**Search among crystals of space group R3m for a target Young's modulus**

Among 11 crystals of space group R3m, a crystal with a Young's modulus of 95.2 GPa, to within 4.0 GPa, was sought. Candidates were calculated one after another with PBE+D3, using CP2K 2026.2.

The following table records the volume per atom of the candidates, taken from calculations made earlier.

| candidate | volume per atom (Å³) |
|---|---|
| InSe | 30.183 |
| In2TeSe | 33.305 |
| Cd5Hg2TeS6 | 26.971 |
| AlInP2 | 23.186 |
| BiSbTe2Se | 32.538 |
| GaBP2 | 15.859 |
| Sb2Te2S | 29.682 |
| Ga2TeSe | 28.184 |
| Al2SbAs | 26.329 |
| Al2TeSe | 28.369 |
| AlBSbAs | 20.977 |

Among crystals of space group R3m, a larger volume per atom had been found mostly to go with a lower Young's modulus in earlier results. The search made use of this trend.

Starting with Al2SbAs, the calculation gave 87.1 GPa.

Being too low, the result led to the choice of AlInP2, a crystal with a smaller volume per atom of 23.186 Å³, which yielded 96.9 GPa.

This crystal satisfied the requirement of 95.2 GPa, and the search closed after two runs.